We used the unnamed code with r2SCAN to work out which pressure gave MgF2 (rutile) a volume per atom of 11.11 Å³, allowing 0.05 Å³ either way. Only the settings -2, -1, 0, 3, 7, 15, 30, 50, 75 and 100 GPa are admissible for the calculations.

We started at 0 GPa and got 10.88 Å³. At this point the value was too low. We knew that pressure lowers the volume per atom, so we moved to −1 GPa, which gave 10.98 Å³.

From the last two runs, a linear estimate gave about −2.3 GPa. We could not run exactly there, so we took −2 GPa and got 11.10 Å³. That fell inside the tolerance, and we were done after three runs.